### Finding the strain along a shortest lattice vector under uniaxial stress that gives GaSe (single layer) a chosen minimum direct gap

For GaSe (single layer), we look for the strain along a shortest lattice vector under uniaxial stress at which the minimum direct gap comes to 2.87 eV, within 0.01 eV. Each run is a calculation with HSE06@PBE in GPAW 26.7.0. The crystal structures were relaxed beforehand with r2SCAN, a different method from the one used for these values. Calculations are available only at the following settings: 0, +0.5, +1 and +1.5 %.

The search begins at 0 %, where the result is 2.89 eV.

Since the first run already sat at one end of the range of settings and its value was too high, the remaining candidates all lie on one side of it. Of these, +1 % comes next, and it gives 2.79 eV.

Since the target falls between the values at 0 % and +1 %, we try +0.5 %, which lies between them, and obtain 2.84 eV.

Since 0 % and +0.5 % are adjacent settings and their results bracket 2.87 eV without either being close enough, no setting satisfies the target. The best we can do is 0 %, which gives 2.89 eV. A straight line through the two results crosses the target near +0.20 %.